The target is a minimum direct gap of 3.069 eV ± 0.007 eV for Al3B5N8 (C2). The required biaxial strain in the (100) plane is found from optB88-vdW runs in SIESTA. All crystal structures had been relaxed with rev-vdW-DF2 prior to these calculations. Calculations are available only at -1.5, 0, +1.5 and +3 %.

At 0 %, the result is 3.003 eV. A second point is needed, as the value is too low and its trend unknown. At −1.5 %, it is 3.068 eV. This meets the target of 3.069 eV within tolerance, ending the search after two runs.